**Which biaxial strain in the (001) plane gives AlInAs2 (P-4m2) the lattice thermal conductivity at 300 K we want**

You want to know what biaxial strain in the (001) plane brings the lattice thermal conductivity at 300 K of AlInAs2 (P-4m2) to 17.71 W/(m K), give or take 0.10 W/(m K). I find out with PBEsol in VASP. Keep in mind that the setup allows -3.6, -2.4, -1.2 and 0 % and nothing else.

I start at 0 % and get 20.02 W/(m K).

The first run was made at an extreme of the available settings, and the value obtained was too high. Only the settings on one side therefore remain, and -2.4 % is taken next. It gives 18.72 W/(m K).

A straight line through the last two runs reaches the target at about -4.3 %. The nearest setting available is -3.6 %, and it gives 17.65 W/(m K).

This meets the target 17.71 W/(m K) within the tolerance, so no further runs are needed.